The target is a lattice parameter a of 5.4234 Å for VCoSi (half-Heusler), within 0.0200 Å, and the setting to be found is the share of Si replaced by Sn. All runs use PET-OMat-S in UPET. Runs are possible at 0, 25, 50, 75 and 100 % and at no other setting.

Starting at 25 %, the calculation gives 5.5186 Å. That is above the target, but one point does not tell which way to go. A run at 50 % gives 5.6137 Å. That step was in the wrong direction. We turn around and run at 0 %, which gives 5.4210 Å. This meets the tolerance, and no further runs are needed. An interpolation between the runs gives about 0.6 % as the setting for exactly 5.4234 Å.